**Crystals that contain tin: locating a crystal with a chosen effective electron mass**

We look among 10 crystals that contain tin for one with an effective electron mass of 0.163 mₑ, within 0.020 mₑ. The effective electron mass is calculated for one candidate at a time, with AM05 in SIESTA 5.4.2. All geometries had been optimized with PBE before this work. Earlier calculations provide the following values of minimum direct gap.

| candidate | minimum direct gap (eV) |
|---|---|
| MgCdSn2O6 (R3) | 1.592 |
| Ba2TiSnO6 (P4/mmm) | 1.793 |
| LaTiAlSnO6 (F-43m) | 2.158 |
| ZnCdSn2O6 (R3) | 1.105 |
| Ge2Sn2Te3Se (Cm) | 0.484 |
| HfZn2SnO6 (R3) | 2.518 |
| NbInSn2O6 (Amm2) | 2.130 |
| Si2SnO6 (C222) | 3.166 |
| SnPb2O4 (P4_2/mbc) | 2.013 |
| HfGe2SnO8 (I-4) | 1.942 |

The choice follows a trend from earlier results for crystals that contain tin: where the minimum direct gap is larger, the effective electron mass is mostly larger.

1. The first candidate is Ba2TiSnO6. Its effective electron mass comes out at 0.279 mₑ.
2. This is too high, so a crystal with a smaller minimum direct gap is next: MgCdSn2O6, with 1.592 eV. It gives 0.208 mₑ.
3. Too high, so a crystal with a smaller minimum direct gap is tried: ZnCdSn2O6, at 1.105 eV, which gives 0.155 mₑ.

The result is close enough to 0.163 mₑ, so this is the crystal looked for.